I am searching for the biaxial strain in the (110) plane that brings the mean nearest-neighbour distance of Ge (diamond) to 2.449 Å, within 0.002 Å. Each run is a Tersoff calculation in LAMMPS. My runs have to be done at one of -1.5, 0, +1.5 and +3 %.

At +1.5 % the result is 2.460 Å. The current value is too high, and stretching a crystal usually moves its atoms apart. That points me to 0 %, which came out at 2.449 Å. Good enough: the result is within tolerance, and I made two runs in total.